Tuning the volume per atom of BaTiFe2O6 (R3) by strain along [0001] under uniaxial stress

This section determines, by PET-OMat-S calculations in UPET, the strain along [0001] under uniaxial stress for which the volume per atom of BaTiFe2O6 (R3) is 12.40 Å³, within 0.01 Å³. Runs are restricted to the settings -1, 0, +1 and +2 %.

The initial run is made at 0 % and gives 12.33 Å³.

At this stage the result was too low. It is known that stretching a crystal usually gives it more volume. Accordingly, the search moved to +2 %, where the calculated value was 12.47 Å³.

A linear estimate from the last two runs places the target near +1.0 %. The closest available setting is +1 %, which gives 12.39 Å³.

As this is within the tolerance of the target value, no further runs were made. The search required three runs.